Goal: a density of 4.469 g/cm³, within 0.100 g/cm³. Candidates: 12 crystals that contain sulfur. Method: PET-OMat-S+D3(BJ) in UPET, one candidate per run. The mean atomic mass is already known for each candidate. The table lists it.

```
candidate  structure  mean atomic mass (u)
Hg4Se3S           Pm                   134
Cd2SO           P3m1                    68
Al4Se3S          R3m                    47
Al2SeS           R3m                    41
ScAgTeS         Pmm2                    78
Rb2PtS2         Immm                    86
ZrSiS4          P2/m                    41
BiSbS2I2      Pmn2_1                   108
In2Se2S        P-3m1                    84
GaCuS2         I-42d                    49
Cd3HgSe3S        R3m                   101
YPS4             I-4                    41
```

We use a trend from earlier results. In crystals that contain sulfur, the density is mostly higher when the mean atomic mass is higher.

1. First candidate: Hg4Se3S. Result: 8.551 g/cm³.
2. Since the result is too high, we choose a crystal with a lower mean atomic mass. This is Cd2SO, at 68 u. Its result is 5.484 g/cm³.
3. A straight line through the last two results puts the target at a mean atomic mass of about 46 u. Of the remaining candidates, Al4Se3S comes nearest (47 u). It gives 3.304 g/cm³.
4. A straight line through the last two results reaches the target at a mean atomic mass near 58 u. The closest candidate still left is GaCuS2 (49 u), which gives 4.453 g/cm³.

So this is the crystal we were looking for.